Finding which of the crystals that contain oxygen reach a wanted density

The aim is to find which of 13 crystals that contain oxygen has a density of 4.982 g/cm³, within 0.200 g/cm³. The density is calculated for one candidate at a time, with MACE-MPA-0 in MACE. The following table lists the mean atomic mass, which is known for every candidate.

| candidate | structure | mean atomic mass (u) |
|---|---|---|
| Mg2ZnGeO4 | Amm2 | 31.33 |
| ZrHfSi2O8 | Pmmm | 37.82 |
| TaSO | Cmmm | 76.34 |
| Sr2ZrHfS2O4 | I4/m | 57.31 |
| Na2TaBiO6 | P4/mmm | 53.19 |
| Ce2O3 | P-3m1 | 65.65 |
| YIn3O6 | Pc | 52.94 |
| SrEu2IrO6 | Fm-3m | 67.98 |
| Zr3Si4SnS2O14 | Pm | 33.03 |
| Zn6B2C3O3 | Pmm2 | 35.57 |
| CaTi2PbO6 | P4mm | 43.90 |
| ZnCuPb2O6 | R3 | 63.93 |
| BaMoO4 | I4_1/a | 49.55 |

Within crystals that contain oxygen, earlier results show a trend. Those whose mean atomic mass is higher mostly have a density that is higher. This trend guides which candidate is taken next. The first calculation is for SrEu2IrO6. It yields a density of 7.356 g/cm³. Since the result lies above the target, a crystal with a lower mean atomic mass is taken next: CaTi2PbO6, at 43.90 u, which gives 5.320 g/cm³. Line through the last two results: mean atomic mass ≈ 39.90 u. Nearest candidate left is ZrHfSi2O8 at 37.82 u. It gives 5.877 g/cm³. The result for ZrHfSi2O8 runs against the expected trend. Thus the mean atomic mass is not the only factor. Since the result is too high, Mg2ZnGeO4 is chosen next for its lower mean atomic mass of 31.33 u. It yields 3.731 g/cm³. A straight line through the last two points indicates a mean atomic mass of about 35.11 u, and Zn6B2C3O3, whose mean atomic mass of 35.57 u is the nearest among the rest, returns 5.085 g/cm³. This value is within the tolerance. The search thus ends after five runs with this crystal.